**Selecting among crystals of space group P3m1 by mean nearest-neighbour distance**

Among 13 crystals of space group P3m1, we seek one whose mean nearest-neighbour distance is 2.502 Å within 0.030 Å, calculating candidates one by one with PBE in GPAW.

The mean atomic mass of each candidate is already known and listed below.

| candidate | mean atomic mass (u) |
|---|---|
| ZnCd2Te2Se | 104.1 |
| TaGaGeC | 83.8 |
| Si2Sn3C3 | 56.0 |
| Si3Ge4Sn2C | 62.4 |
| Rb5Ag3 | 93.9 |
| NiCu | 61.1 |
| AlGa5Sb6 | 92.2 |
| MgCd2Te2Se | 97.2 |
| CuBiTe2 | 131.9 |
| Mg3Zn3Cd2O8 | 38.9 |
| Nb3Ge2SnC2 | 70.8 |
| Zn3TeSeS | 72.5 |
| Ga2InSbP2 | 73.0 |

Earlier results for crystals of space group P3m1 show that those with a higher mean atomic mass mostly have a larger mean nearest-neighbour distance, and this guides the choice of candidates.

1. Zn3TeSeS comes first and gives 2.466 Å.
2. This is too low, so a crystal with a higher mean atomic mass is next: Ga2InSbP2, with 73.0 u. It gives 2.509 Å.

With this result the crystal sought is found, and no further candidates are examined.